**Density of InCuO2 (R-3m) as a function of share of In replaced by Sc**

At which share of In replaced by Sc does the density of InCuO2 (R-3m) come to 5.8 g/cm³, within 0.1 g/cm³? Runs with HSE06 in the unnamed plane-wave code were made to find out. Runs were possible only at the following settings: 0, 33.3, 66.7 and 100 %.

A first run at 0 % gave 6.4 g/cm³.
After the first run at an extreme setting gave a value that was too high, the search was limited to settings on one side. The result for 66.7 % was 5.2 g/cm³.
The last two runs, joined by a straight line, met the target near 33 %. The next run used 33.3 %, as near as was available, and gave 5.8 g/cm³.
This was close enough to 5.8 g/cm³, and the search was closed after three runs.